This search covers 12 crystals of three elements and looks for a volume per atom of 12.479 Å³ within 0.600 Å³, using rev-vdW-DF2 as implemented in CP2K 2026.2 for one candidate after another. The table below lists the mean atomic mass of each candidate, which is already known.

| candidate | mean atomic mass (u) |
|---|---|
| TaV2B6 (R-3m) | 39 |
| Cd2TeSe (P4/mmm) | 108 |
| ZrSiO4 (I4_1/a) | 31 |
| W2TeS3 (Imm2) | 99 |
| GePbP2 (I-42d) | 85 |
| PbTiO3 (P4mm) | 61 |
| Si5GeC4 (R3m) | 26 |
| SrCu2Sb2 (P4/nmm) | 92 |
| PtSO (R3m) | 81 |
| Pb2SeS (Amm2) | 131 |
| TiRuP (P-62m) | 60 |
| Ga2InP3 (Imm2) | 58 |

Earlier results tell us that for crystals of three elements, the volume per atom is mostly larger when the mean atomic mass is higher. That guides the choice here. Our first calculation is for PtSO: 17.079 Å³. Too high. The next candidate is TiRuP, with a lower mean atomic mass of 60 u, and it gives 13.802 Å³. Drawing a straight line through the last two points, we expect the target near a mean atomic mass of 52 u. So we take Ga2InP3 (58 u) and get 22.544 Å³. With Ga2InP3 we went further from the target instead of closer. The mean atomic mass clearly does not decide everything, but we continue. To bring the value down we choose a lower mean atomic mass: Si5GeC4 has 26 u and gives 12.674 Å³. That is within the tolerance, so this is the crystal we were looking for.